### A target minimum optical phonon frequency among crystals of space group I-42m

The task is to find, among 9 crystals of space group I-42m, one with a minimum optical phonon frequency of 50.47 cm⁻¹, give or take 1.00 cm⁻¹. Each candidate is calculated in turn with PET-OMAD-S in UPET.

We already know the mean atomic mass of all candidates. Here it is:

| candidate | mean atomic mass (u) |
|---|---|
| In4AsP3 | 78.39 |
| ZnAg2SnS4 | 66.01 |
| HfCu4S4 | 62.32 |
| Mg2AlAgTe4 | 86.73 |
| In4SbP3 | 84.25 |
| Ga4Bi2SbP | 106.20 |
| Al4SbAs2P | 51.31 |
| CaLi2PbO4 | 40.64 |
| ZrZnCu2S4 | 51.49 |

In earlier results for crystals of space group I-42m, those with a higher mean atomic mass mostly had a lower minimum optical phonon frequency. This rule shapes which candidate comes next. We start with Al4SbAs2P. The calculation gives 83.92 cm⁻¹. That is too high, so the next candidate should have a higher mean atomic mass. The choice is ZnAg2SnS4, whose mean atomic mass is 66.01 u. It gives 50.54 cm⁻¹. This crystal matches 50.47 cm⁻¹ closely enough. The search is over.